### Which biaxial strain in the (001) plane gives GeSe (Pnma) the wanted strain normal to the plane

The question is at which biaxial strain in the (001) plane the strain normal to the plane of GeSe (Pnma) reaches 4.155 %, within 0.400 %. I answered it with rev-vdW-DF2 calculations in VASP. Runs are possible only at -3, -1.5, +1.5 and +3 %.

I started at +3 %, which gives -3.897 %. The value so far is too low. Since a crystal that is stretched in a plane usually gets thinner across it, the next run was -1.5 %, which gave 2.020 %.

A straight line through the last two runs reaches the target at about -3.1 %. The nearest available setting is -3 %, which gives 4.364 %. The result is within the tolerance. The search is finished after three runs.